## Screen of crystals that contain aluminium by band gap

Among 11 crystals that contain aluminium, one with a band gap within 0.200 eV of 0.984 eV is sought. Calculations with HSE03 in the unnamed plane-wave code are run for one candidate at a time. All structures were first relaxed with r2SCAN, and these relaxed structures were used here.

Below, each candidate is shown with its mean atomic mass, which is available in advance.

```
candidate   structure  mean atomic mass (u)
AlIn6As7           Cm                  88.6
Sc3AlN4            Pm                  27.2
LiAlTe2          P3m1                  72.3
HfAlPd6        P4/mmm                 105.5
AlHO2          Pmn2_1                  15.0
Al3NiIrRu        P4mm                  72.2
ZrAl2O5          Cmcm                  28.1
AlGa2In3P6         Cm                  58.1
AlGa3InP5         R3m                  50.6
Sc4AlBN6         P3m1                  25.1
Al2B3P2N3          Cm                  19.0
```

Among crystals that contain aluminium, a higher mean atomic mass has mostly gone with a smaller band gap in earlier results, and the search uses this as a guide. The search begins with Sc3AlN4, which gives 1.890 eV. Too high. The search turns to ZrAl2O5, whose mean atomic mass of 28.1 u is higher, and finds 6.201 eV. This does not fit the rule of thumb: the result for ZrAl2O5 is further from the target, showing that mean atomic mass alone does not settle it. The search continues. With the result too high, AlIn6As7 follows, having a higher mean atomic mass of 88.6 u. It gives 0.520 eV. Since the value is below the target, a candidate with a lower mean atomic mass is chosen: LiAlTe2, at 72.3 u. Its result is 1.074 eV. Here the search is complete. This is the crystal that matches 0.984 eV.